At what biaxial strain in the (100) plane does Na4Tl3Cd (P-4m2) attain a volume per atom of 27.336 Å³, to within 0.060 Å³? Calculations with revPBE in SIESTA are used to answer this. Calculations are available only at the following settings: -3, -2, -1 and 0 %.

The initial setting is 0 %. This gives 28.609 Å³. The result up to this point is too high. Given that stretching a crystal usually gives it more volume, the setting −2 % is examined next. It gives 27.761 Å³.

A linear estimate from the two latest runs gives approximately −3.0 %. The nearest available setting is −3 %, where the result is 27.335 Å³. This is within the tolerance around the target, and no further runs are needed. The search required three runs in total.